To see at which pressure ZrSe2 (CdI2 type) attains a mean nearest-neighbour distance of 2.649 Å, within 0.001 Å, we run a sequence of calculations with LDA in CP2K. It is worth stating the constraint explicitly: the only settings available for runs are 0, 1.5, 3 and 4.5 GPa.

The first run, at 0 GPa, gives 2.658 Å. The value so far is too high. Since pressure usually brings the atoms closer together, the next setting should lie on the side this indicates, and so we take 3 GPa, which gives 2.639 Å.

A straight line through the last two runs reaches the target at about 1.4 GPa. The nearest available setting is 1.5 GPa, and it gives 2.648 Å. That meets the tolerance, and we can stop after three runs.